At which biaxial strain in the (001) plane does the maximum zone-centre phonon frequency without LO shift of NaAgO (half-Heusler) come to 263.73 cm⁻¹, within 1.00 cm⁻¹? We determine this with PET-MAD-S 1.6 in UPET. Calculations are possible at -2, -1, 0, +1 and +2 % and at no intermediate or further settings.

The search begins at +2 %, where the result is 240.31 cm⁻¹. A first result below the target at the outermost setting leaves only one direction open. The search therefore turns to +1 % and finds 243.47 cm⁻¹. We move further in the same direction, to 0 %, since the last step falls short. This yields 244.42 cm⁻¹.

Continuing in the same direction, we calculate at -1 % and get 255.61 cm⁻¹. A linear estimate from the last two runs places the target near -1.7 %. We run at -2 %, the closest setting available, and obtain 264.36 cm⁻¹. This is close enough to the target of 263.73 cm⁻¹, which ends the search after five runs.

The runs described so far appear in the following table in the order of their completion.

| strain (%) | max. phonon at Γ, no LO shift (cm⁻¹) |
|---|---|
| 2 | 240.31 |
| 1 | 243.47 |
| 0 | 244.42 |
| -1 | 255.61 |
| -2 | 264.36 |